## Volume per atom of GaInTe2 (I222) as a function of biaxial strain in the (100) plane

For GaInTe2 (I222), the biaxial strain in the (100) plane is sought at which the volume per atom equals 29.87 Å³ within 0.09 Å³. All runs use WC in SIESTA. Runs exist for -1, 0, +1 and +2 % only.

A first calculation at 0 % returns 29.28 Å³.

So far the result is too low, and stretching a crystal usually gives it more volume. The search therefore moves to +2 %, which gives 30.13 Å³.

Drawing a straight line through the two latest results puts the target near +1.4 %. At +1 %, the nearest setting, the result is 29.69 Å³.

The search ends without a match. The target of 29.87 Å³ falls between the results for +1 % and +2 %, two neighbouring settings, and neither is within the tolerance. +1 % is closer, with 29.69 Å³, and a straight line between the results meets the target at about +1.4 %.